# Which biaxial strain in the (0001) plane gives Ga3As2P (P3m1) the mean nearest-neighbour distance we want

The question is at which biaxial strain in the (0001) plane the mean nearest-neighbour distance of Ga3As2P (P3m1) reaches 2.4197 Å, within 0.0008 Å. I answered it with PET-MAD-S 1.6 calculations in UPET 0.3.1. The settings available to me are 0, +0.5, +1 and +1.5 %, and nothing in between.

Starting at 0 %, I got 2.4064 Å.

The current value is too low. The relevant fact here is that stretching a crystal usually moves its atoms apart. Following it, the next setting is +0.5 %. That run gives 2.4120 Å.

From the last two runs, a linear estimate gives about +1.19 %. The closest available choice is +1 %. The result there is 2.4177 Å.

The direction was right, the distance too short. The next run, at +1.5 %, gives 2.4215 Å.

No setting meets the tolerance. +1 % and +1.5 % are neighbours, and the target of 2.4197 Å falls between their results. Both miss it by too much. The nearest is +1.5 % at 2.4215 Å. Interpolating linearly, the target would be reached near +1.26 %.